To find the pressure at which Ge11Sn5 (P3m1) had a lattice parameter c of 27.310 Å, within 0.020 Å, a series of GFN1-xTB calculations was run in tblite. Only the settings 0, 1, 2 and 3 GPa were available for the runs.

The first value obtained, at 1 GPa, was 27.425 Å.

The value so far was too high. Since pressure usually shortens the lattice parameters, the next run used 2 GPa, which gave 27.316 Å.

The search was therefore finished, having reached 27.310 Å within the tolerance.